### Screening films that contain chromium for a chosen maximum atomic spin moment

We have 13 films that contain chromium, and we want the one whose maximum atomic spin moment comes to 4.1 μB, give or take 0.1 μB. Each candidate gets its own PBE calculation in GPAW. We start from what earlier calculations tell us about the mean nearest-neighbour distance of each candidate:

| candidate | crystal structure | film | mean nearest-neighbour distance (Å) |
|---|---|---|---|
| MnCrTe2(110) | P4/mmm | 11.5 Å | 2.8054 |
| CrTe(11-20) | NiAs type | 8.3 Å | 2.7605 |
| Nb3V2Cr(010) | – | 14 Å, Cr at the surface | 2.6224 |
| Cr3SbP2(001) | – | 9 Å, Sb at the surface | 2.3728 |
| Mn3Cr2Al5Ge5(100) | – | 10 Å, Cr at the surface | 2.5169 |
| NaCr2AgSe4(11-20) | – | 8 Å, Ag at the surface | 2.5243 |
| CrAuO2(11-20) | R-3m | 9.1 Å | 1.9847 |
| MnCrB8(100) | C2/m | 5.4 Å | 1.7588 |
| CrSb2(101) | I4/mcm | 10.8 Å | 2.7471 |
| CrAgSe2(11-20) | R3m | 3.8 Å | 2.4662 |
| CrFeBP(100) | Pmn2_1 | 5.1 Å | 2.1236 |
| TiCrO4(010) | Cmmm | 13.0 Å | 1.8810 |
| CrSb(10-10) | NiAs type | 10.4 Å | 2.7224 |

Earlier results give a useful rule for films that contain chromium: where the mean nearest-neighbour distance is larger, the maximum atomic spin moment is mostly larger as well. We let this guide the choice.

The first candidate is CrAgSe2(11-20), which gives 2.8 μB.

With the value below the target, MnCrTe2(110) is tried next for its larger mean nearest-neighbour distance of 2.8054 Å. The result is 4.1 μB.

This result is close enough to 4.1 μB, which makes it the crystal we were after.